## Locating a required transverse speed of sound among crystals of space group Imm2 that contain tin

Problem: 10 crystals of space group Imm2 that contain tin are candidates for a transverse speed of sound of 2.752 km/s, within 0.070 km/s. We calculate them one by one with PET-OMat-S in UPET 0.3.1.

Below, mean nearest-neighbour distance for each candidate, taken from earlier calculations.

```
candidate   mean nearest-neighbour distance (Å)
Si5Sn                                     2.398
TiSnP2N6                                  1.721
VMoSn2O8                                  2.011
Si2Ge3Sn                                  2.481
Si3GeSn2                                  2.524
GeSn5C4                                   2.258
Si2Ge3SnN8                                1.929
Si2GeSnC2                                 2.075
Si9Sn                                     2.383
Ge2Sn5C3                                  2.306
```

For crystals of space group Imm2 that contain tin, earlier results show that those with a larger mean nearest-neighbour distance mostly have a lower transverse speed of sound, so the choice follows mean nearest-neighbour distance. We start with Si5Sn: 3.916 km/s. Since the value is too high, Si3GeSn2 follows, its mean nearest-neighbour distance being larger at 2.524 Å. It yields 2.600 km/s. By a straight line through the last two points, the target needs a mean nearest-neighbour distance near 2.509 Å. Si2Ge3Sn, with 2.481 Å, is closest among the rest and yields 3.020 km/s. Solution. To reach 2.752 km/s, the wanted crystal would need a mean nearest-neighbour distance between 2.481 Å and 2.524 Å, as follows from the results and the search rule. No untried candidate falls in this interval, and the search closes here. The closest value obtained was 2.600 km/s, for Si3GeSn2.